Task: find the biaxial strain in the (110) plane at which the mean nearest-neighbour distance of CrAgMoBiO8 (I-4) reached 1.862 Å, within 0.001 Å. Calculations were run with CHGNet 0.3.0 in the chgnet package. We could run the calculations at -3, -2, -1 and 0 %, and at no other settings.

First run at -2 %: 1.858 Å. Result too low. Because stretching a crystal usually moves its atoms apart, the search moved to -1 %, which returned 1.862 Å. The result lay within the tolerance, so the search stopped there.